For Li3Sb (Fm-3m), the share of Li replaced by Na giving a volume per atom of 25.9 Å³ within 0.4 Å³ is sought through PBEsol calculations in GPAW 26.7.0. Runs are available at 0, 33.3, 66.7, 83.3 and 100 % and at no intermediate values.

We start at 33.3 % and obtain 19.5 Å³.

The value falls short of the target. Since a single run gives no direction, we try 83.3 % next, obtaining 24.9 Å³.

From a straight line through the two latest results, the target lies near 93 %. We use 100 %, the closest setting, and obtain 25.8 Å³.

The result agrees with the target of 25.9 Å³ within the tolerance, and the search is complete.